# Finding the biaxial strain in the (0001) plane that gives GaBP2 (R3m) the wanted minimum direct gap

I am searching for the biaxial strain in the (0001) plane that brings the minimum direct gap of GaBP2 (R3m) to 1.918 eV, within 0.020 eV. Each run is an HSE06@PBE calculation in GPAW. Geometries: relaxed earlier with PBE, then kept fixed for these calculations. My runs have to be done at one of -1.6, -0.8, 0, +0.8 and +1.6 %.

At 0 % the result is 1.989 eV.
Above target. One run is not enough to choose a direction, so next is +0.8 %, giving 1.906 eV.
That matches 1.918 eV within tolerance. Done.